## Ge5Sn (Cm): adjusting pressure to reach a set volume per atom

Task: find the pressure at which the volume per atom of Ge5Sn (Cm) reaches 24.39 Å³, within 0.04 Å³. Calculations with PET-MAD-S 1.6 in UPET 0.3.1 answer this. The available settings are 0, 0.5, 1, 1.5 and 2 GPa, and nothing in between can be run.

Starting at 0 GPa yields 25.01 Å³.

The value so far is too high. Since pressure lowers the volume per atom, the next setting is 1 GPa. It gives 24.59 Å³.

By a linear estimate, the target lies near 1.48 GPa. The next run uses the nearest setting, 1.5 GPa, and returns 24.39 Å³.

Here the search ends, since the result is within the tolerance.

Every run mentioned so far is collected in the following table, first to last.

```
pressure (GPa),volume per atom (Å³)
0,25.01
1,24.59
1.5,24.39
```